# Which biaxial strain in the (0001) plane gives Al2SbAs (R3m) the maximum zone-centre phonon frequency without LO shift we want?

For Al2SbAs (R3m), which biaxial strain in the (0001) plane gives a maximum zone-centre phonon frequency without LO shift of 356 cm⁻¹, within 1 cm⁻¹? I find out by running PBE calculations in VASP. I can only run the calculations at -2.4, -1.6, -0.8 and 0 %, so the answer must be picked from these settings.

I begin with 0 %, which yields 346 cm⁻¹. Because the first setting was already the last one available in its direction, a value that is too low leaves me with one side to search. I pick −0.8 % and obtain 349 cm⁻¹. A straight line through the last two runs reaches the target at about −2.67 %. The nearest setting available is −2.4 %, and it gives 356 cm⁻¹. This is within the tolerance of the target, so I stop here after three runs.